Identification of a crystal with a prescribed minimum direct gap among crystals that contain aluminium

To identify which of 11 crystals that contain aluminium reaches a minimum direct gap of 1.1 eV within 0.1 eV, the minimum direct gap is calculated candidate by candidate with G0W0@PBE as implemented in VASP. Prior to these calculations, the structures were relaxed with PBEsol. Each candidate's mean atomic mass, already known, is given in the table below.

| candidate | structure | mean atomic mass (u) |
|---|---|---|
| KAlTe2 | I4/mcm | 80.32 |
| Al5GaP6 | P31m | 32.54 |
| ScAlN2 | C2/m | 24.99 |
| ScAlO3 | R3c | 23.99 |
| AlAuF4 | Cmmm | 49.99 |
| Sc2AlInN4 | P2/m | 35.97 |
| AlInB2N4 | P3m1 | 27.43 |
| AlTlSe2 | I4/mcm | 97.33 |
| Al4Sb3P | P-4m2 | 63.02 |
| Al4Sb2AsP | Pmm2 | 57.17 |
| AlGa3AsP3 | R3m | 50.50 |

Earlier results for crystals that contain aluminium show that those with a higher mean atomic mass mostly have a smaller minimum direct gap. This trend was used to guide the choice of candidates.

The first candidate is Al4Sb2AsP, for which a minimum direct gap of 1.3 eV is obtained.

This result is too high, so a crystal with a higher mean atomic mass is taken next: Al4Sb3P, with a mean atomic mass of 63.02 u. It gives 1.4 eV.

The result for Al4Sb3P moved away from the target, contrary to the rule of thumb, so the mean atomic mass alone does not decide the outcome. The search is nevertheless continued. To lower the result, a crystal with a higher mean atomic mass is selected: KAlTe2 (80.32 u). Its calculation yields 2.8 eV.

Contrary to expectation, the calculation of KAlTe2 moves the result away from the target. The mean atomic mass is thus not all that counts, and the search is continued. To lower the result, a crystal with a higher mean atomic mass is selected: AlTlSe2 (97.33 u). Its calculation yields 1.1 eV.

This crystal meets the target within the tolerance and is thus the one being looked for.